**Locating the biaxial strain in the (100) plane that yields the required density in SnO2 (rutile)**

To find the biaxial strain in the (100) plane giving SnO2 (rutile) a density of 6.862 g/cm³ (tolerance 0.007 g/cm³), a series of WC calculations was carried out in GPAW. The settings open to calculation are limited to -0.75, 0, +0.75 and +1.5 %.

Starting at 0 %, the result is 6.881 g/cm³. At this stage the result is too high. It is known that stretching a crystal usually lowers its density, so the search moved to +0.75 %, which gave 6.847 g/cm³. The target of 6.862 g/cm³ falls between the results of two adjacent settings, 0 % and +0.75 %, and no available setting lies between these. Neither result is within the tolerance. The best available is +0.75 %, giving 6.847 g/cm³, and a straight-line estimate places the target near +0.42 %.